# Screening films with (110) faces that contain nitrogen for a target minimum direct gap

Among 11 films with (110) faces that contain nitrogen, one with a minimum direct gap of 1.1 eV, within 0.1 eV, is sought. The minimum direct gap is obtained with PBE in Quantum ESPRESSO 7.5, one candidate per run.

The mean nearest-neighbour distance of each candidate is known from earlier calculations and is listed below.

\begin{tabular}{lrrr}
\hline
candidate & crystal structure & film & mean nearest-neighbour distance (Å) \\
\hline
YSc2In2N5(110) & I4mm & 7.0 Å & 2.248 \\
Al2InN3(110) & Cmc2\_1 & 9.8 Å & 1.909 \\
YScN2(110) & P4/mmm & 7.1 Å & 2.273 \\
ScAlN2(110) & P4/mmm & 4.3 Å & 2.053 \\
YSc2InN4(110) & – & 10 Å, In at the surface & 2.250 \\
YSc2GaN4(110) & – & 10 Å, Ga at the surface & 2.163 \\
MgHf2IN3(110) & P4/mmm & 4.5 Å & 2.223 \\
In2PN(110) & – & 8 Å, N at the surface & 2.289 \\
LaTaN2F2(110) & Cmc2\_1 & 7.5 Å & 2.003 \\
Y2Sc2InN5(110) & I4/mmm & 4.8 Å & 2.207 \\
InN(110) & zinc blende & 5.4 Å & 2.106 \\
\hline
\end{tabular}

The candidates are films with (110) faces that contain nitrogen. For such films with (110) faces that contain nitrogen, earlier results link a larger mean nearest-neighbour distance with a smaller minimum direct gap in most cases. The choice relies on this link.

1. InN(110) is calculated first and gives 0.8 eV.
2. The value falls short of the target, so the search moves to a smaller mean nearest-neighbour distance. ScAlN2(110), at 2.053 Å, gives 1.0 eV.

With this result the target of 1.1 eV is met, and the search stops after two runs.